The question addressed is at which share of Cl replaced by I the lattice parameter a of NaCl (rock salt) comes to 5.602 Å, within 0.040 Å. It is answered with PBEsol calculations in VASP 6.6.1. The available settings are limited to 0, 25, 50, 75 and 100 %.

At 50 %, a value of 6.069 Å is obtained in the first run. The value lies above the target. To establish the direction, a further run is made at 75 %, which gives 6.244 Å. The last step went the wrong way, so 25 %, on the other side, is run next. It gives 5.856 Å. The change was in the right direction but too small. A further step to 0 % is made and gives 5.594 Å. The tolerance is met, and the search is concluded after four runs.